Screening crystals that contain tungsten by formation energy

One at a time, 11 crystals that contain tungsten are calculated with PBE in CP2K until one shows a formation energy of −2.30 eV/atom, within 0.08 eV/atom.

Listed below is the mean nearest-neighbour distance of each candidate, taken from earlier calculations.

```
candidate,mean nearest-neighbour distance (Å)
Ta2WN3 (P-62m),2.0576
TiWSi4 (Amm2),2.5625
WP2 (C2/m),2.3965
W2MoSi4Ge2 (C2),2.5871
NbAlWC (P-6m2),2.3115
W3MoC4 (Amm2),2.1962
HfWN2 (P3m1),2.0065
ZrAg2WO6 (R-3),2.0480
TaNbW2O8 (Cmm2),1.9978
WPb2 (P6_422),2.9925
WMo2 (I4/mmm),2.7435
```

The choice is guided by earlier results for crystals that contain tungsten: in these, a larger mean nearest-neighbour distance mostly comes with a higher formation energy.

The first candidate is WPb2, and its formation energy comes out as 1.14 eV/atom.

That is too high, so a crystal with a smaller mean nearest-neighbour distance comes next: TaNbW2O8, whose mean nearest-neighbour distance is 1.9978 Å. It gives −2.25 eV/atom.

The crystal thus meets the target within the tolerance, and the search ended.